# Finding the right share of S replaced by Se for a target lattice parameter c of Sc4S3O3 (R32)

At what share of S replaced by Se is the lattice parameter c of Sc4S3O3 (R32) equal to 16.71 Å, within 0.03 Å? We settle this with PBE calculations in the unnamed code. Keep in mind that the runs are limited to 0, 33.3, 66.7 and 100 %.

At 0 %, the first result is 16.31 Å. We started at the edge of the range and landed too low. From here the search can only go one way, so we try 66.7 %. This gives 16.71 Å. That meets the target, so we stop after two runs.